**How the pressure sets the density of LiNbO3 (R3c)**

The question here is at which pressure the density of LiNbO3 (R3c) comes to 4.652 g/cm³, to within 0.030 g/cm³. Calculations with PBE in GPAW are used to find it. We are restricted here to a fixed set of settings, namely 0, 4, 8 and 16 GPa.

At 0 GPa, the first calculation yields 4.505 g/cm³. The result is too low. Physics helps with the next choice here: pressure raises the density. Following this, we move to 4 GPa, which gives 4.664 g/cm³.

With this, the target of 4.652 g/cm³ is met within the tolerance, and we stop. To hit 4.652 g/cm³ exactly, interpolation between the runs suggests a setting of about 3.70 GPa.